Finding the pressure that gives Bi2Te2S (R3m) a chosen band gap

The question is which pressure brings the band gap of Bi2Te2S (R3m) to 0.517 eV, within 0.006 eV. Calculations with PBE+D3(BJ) in Quantum ESPRESSO answer it. The available settings are 0, 1.5, 3 and 4.5 GPa. No others can be run.

The search starts at 0 GPa. The result is 0.585 eV.
The first setting lay at the edge of the range. The resulting value was too high. The search could only continue in one direction. It continued with 3 GPa. The value there is 0.487 eV.
The linear estimate from the last two runs is about 2.1 GPa. The closest setting on offer is 1.5 GPa. The result is 0.516 eV.
The result lies within the tolerance. No further runs are needed.